Task: find, among 12 crystals of space group Pm, a crystal whose effective hole mass is 0.273 mₑ (tolerance 0.020 mₑ). Method: r2SCAN, program: GPAW, one candidate per run. The geometries come from an earlier relaxation with PBEsol.

The table gives the minimum direct gap of the candidates, taken from earlier calculations.

```
candidate    minimum direct gap (eV)
AlGa2InSb4                     0.690
GeSnS2                         0.999
MgCd3Te2Se2                    1.000
LaYH2O4                        4.636
GaIn2BN4                       1.081
AlGa2InAs4                     1.036
Ga5In3P8                       1.550
Ga2Sb2As3P                     1.082
Cd3HgTe2Se2                    0.392
ZnCd3Te2Se2                    0.912
Al2GaBN4                       4.303
Ga5In3N8                       1.221
```

In earlier results for crystals of space group Pm, the minimum direct gap and the effective hole mass mostly rise together: a larger minimum direct gap, a larger effective hole mass. This trend guides the search among the candidates.

We start with Ga2Sb2As3P. The result is 0.448 mₑ. Too high. Next is a crystal with a smaller minimum direct gap, namely AlGa2InSb4 (0.690 eV), which gives 0.099 mₑ. From the last two results, a straight line places the target near a minimum direct gap of 0.885 eV. Nearest among those left: ZnCd3Te2Se2 (0.912 eV). Result: 0.259 mₑ. The tolerance is met, and the search ends with this crystal.